Calculations with PET-OMAD-S+D3(BJ) in UPET search 13 crystals that contain antimony for a transverse speed of sound of 2.6 km/s, within 0.1 km/s. One candidate is calculated at a time.

The mean nearest-neighbour distance of every candidate is known from earlier calculations. It is listed in the following table.

```
candidate,mean nearest-neighbour distance (Å)
GaInSb2 (Ima2),2.6635
In7Sb2As5 (R3m),2.6399
In3SbAsP (Imm2),2.6086
Al3GaSb2As2 (Pm),2.4801
GaIn2Sb2As (Imm2),2.5772
In6SbAs2P3 (P31m),2.5627
AlB2Sb3 (C222_1),2.3209
Al3GaSbAs2P (Pm),2.4180
In6SbAs4P (Pm),2.5937
SbAsTe2Se (P2_1/m),2.8225
Al2GaSb2As (I-4m2),2.5395
Li2BiSbO6 (R3),2.0208
Al2In4B2Sb3As5 (P1),2.3454
```

For crystals that contain antimony, earlier results link a larger mean nearest-neighbour distance with a lower transverse speed of sound in most cases. The choice of the next candidate followed this rule. The search starts with SbAsTe2Se. The result is 1.8 km/s. This falls short of the target. Al3GaSbAs2P is chosen next, since its mean nearest-neighbour distance of 2.4180 Å is smaller. The result is 2.9 km/s. A straight line through the two latest results points to a mean nearest-neighbour distance near 2.5283 Å. Al2GaSb2As has a mean nearest-neighbour distance of 2.5395 Å, the closest among those left. The result is 2.5 km/s. This is the crystal that was looked for. No further crystals were checked.